## Locating a prescribed band gap within a set of crystals that contain aluminium

The question is which of 11 crystals that contain aluminium has a band gap of 2.59 eV, to within 0.10 eV. Candidates are calculated one after the other with PBE+D4 in VASP. The geometries used here come from an earlier relaxation with PBE. The table below lists the candidates together with their mean atomic mass, which is already known.

```
candidate     structure  mean atomic mass (u)
AlCu3              Pmmn                 54.41
Al5As3P2            R3m                 42.16
AlGaIn2O6         P-6m2                 42.23
AlSbO4           P3_121                 35.46
AlAgTe2            R-3m                 97.51
Al2O3              C2/m                 20.39
AlAu             P2_1/m                111.98
Sr2AlCdBi4        I-4m2                143.82
AlGaIn2N4            Cm                 47.80
AlBAs2              R3m                 46.91
AlAs        zinc blende                 50.95
```

In crystals that contain aluminium, the band gap and the mean atomic mass have mostly varied in opposite directions in earlier results. The search relies on this tendency when choosing candidates.

The first candidate is AlGaIn2O6. Its band gap comes out as 1.66 eV. The target lies above this value. The next crystal should have a lower mean atomic mass, and Al2O3, at 20.39 u, is chosen. Its result is 4.50 eV. A straight line through the last two results puts the target at a mean atomic mass of about 35.08 u. Of the remaining candidates, AlSbO4 comes nearest, with 35.46 u. It gives 2.64 eV. This crystal is therefore the one sought, and the search ends.